**Screening crystals that contain thallium for a chosen volume per atom**

We now ask which of 14 crystals that contain thallium has a volume per atom of 17.0 Å³, within 0.3 Å³, calculating the volume per atom for one candidate at a time with PBE+U in VASP 6.6.1. For each candidate the mean atomic mass is already known, as the following table shows.

| candidate | mean atomic mass (u) |
|---|---|
| Tl5CoF8 (R-3m) | 88 |
| ScV2Tl3O8 (P-3m1) | 63 |
| GdTl2Pd9 (R-3m) | 127 |
| KVTl6O6 (R-3m) | 101 |
| Na2MnTl3F9 (Pmc2_1) | 59 |
| SrV2TlF11 (I4/m) | 40 |
| GaTl2NiF7 (Imma) | 61 |
| Rb2VTlF6 (P-1) | 54 |
| Sr4Mn2TlO9 (Fmm2) | 51 |
| Tl2NiAsO4 (P2_1) | 76 |
| V5Tl3O14 (P31m) | 50 |
| NaTlNi2O3 (P2_12_12_1) | 56 |
| Mn2TlMo4O17 (P-3m1) | 40 |
| MnTlPO4 (P2_1/c) | 51 |

Since earlier results for crystals that contain thallium mostly pair a higher mean atomic mass with a larger volume per atom, we can use the mean atomic mass to steer the search among these candidates. Beginning with Rb2VTlF6, we find a volume per atom of 19.6 Å³. This is too high, so a crystal with a lower mean atomic mass is chosen next: SrV2TlF11, with a mean atomic mass of 40 u. It gives 14.9 Å³. If we draw a straight line through the last two results, the target falls at a mean atomic mass of roughly 46 u. The closest remaining candidate is V5Tl3O14, at 50 u, which yields 16.9 Å³. The calculation for V5Tl3O14 gives 16.9 Å³, which meets the target, so the search ends after three runs.